Among 11 niobium-doped crystals, one is sought whose change in volume per atom equals -0.93 % to within 0.09 %. Candidates are calculated one by one with PBEsol in VASP.

Values of the distance to the site's neighbours from earlier calculations are given below for all candidates.

```json
[
  {"candidate": "HfTi3O8", "crystal structure": "Immm", "defect": "Nb-doped, cell of 36 atoms", "mean distance to neighbours (Å)": 1.99},
  {"candidate": "Sn4Se3S5", "crystal structure": "R3m", "defect": "Nb-doped, cell of 24 atoms", "mean distance to neighbours (Å)": 2.54},
  {"candidate": "ZrTiSi4", "crystal structure": "F222", "defect": "Nb-doped, cell of 36 atoms", "mean distance to neighbours (Å)": 2.70},
  {"candidate": "HfWO4", "crystal structure": "Cmmm", "defect": "Nb-doped, cell of 24 atoms", "mean distance to neighbours (Å)": 2.06},
  {"candidate": "HfZn2GeO6", "crystal structure": "R3", "defect": "Nb-doped, cell of 40 atoms", "mean distance to neighbours (Å)": 2.02},
  {"candidate": "MoN2", "crystal structure": "P6_3/mmc", "defect": "Nb-doped, cell of 24 atoms", "mean distance to neighbours (Å)": 2.11},
  {"candidate": "ZrTiO4", "crystal structure": "C2/m", "defect": "Nb-doped, cell of 36 atoms", "mean distance to neighbours (Å)": 1.98},
  {"candidate": "LaTa2AgO7", "crystal structure": "I-4m2", "defect": "Nb-doped, cell of 44 atoms", "mean distance to neighbours (Å)": 2.00},
  {"candidate": "ScTaO4", "crystal structure": "Pc", "defect": "Nb-doped, cell of 24 atoms", "mean distance to neighbours (Å)": 2.06},
  {"candidate": "LuTaO4", "crystal structure": "C2/c", "defect": "Nb-doped, cell of 24 atoms", "mean distance to neighbours (Å)": 1.90},
  {"candidate": "ZrAl3", "crystal structure": "Cu3Au type", "defect": "Nb-doped, cell of 32 atoms", "mean distance to neighbours (Å)": 2.85}
]
```

In earlier results for niobium-doped crystals, the distance to the site's neighbours and the change in volume per atom mostly move in opposite directions: a larger distance to the site's neighbours comes with a smaller change in volume per atom. The search uses this.

The first candidate is Nb-doped LuTaO4. Its change in volume per atom comes out as -0.07 %. Since the value is too high, the search moves to a larger distance to the site's neighbours. Nb-doped MoN2, with 2.11 Å, gives 1.00 %. The rule of thumb fails for Nb-doped MoN2, whose result moved away from the target. The distance to the site's neighbours is therefore only a partial guide, and the search continues. To bring the value down, a candidate with a larger distance to the site's neighbours is taken: Nb-doped ZrAl3, at 2.85 Å. The result is -1.01 %. This is the crystal sought. The search ends after three runs.